Goal: a uniaxial stress of 0.51 GPa for LiMg2 (P6_3/mmc), within 0.10 GPa, by choice of strain along [0001] under uniaxial stress. The runs are done with PET-OMat-S in UPET 0.3.1. The choice of settings is limited to -2, -1, +1 and +2 %.

The search begins at +2 %, with a result of 1.07 GPa. So far the result is too high. We know that more stretching needs more tensile stress. This points to -1 % as the next setting, which gives -0.56 GPa. From the last two runs, a linear estimate gives roughly +1.0 %. The nearest setting is +1 %, with a result of 0.55 GPa. The deviation from the target of 0.51 GPa is within the tolerance, so no further runs are needed.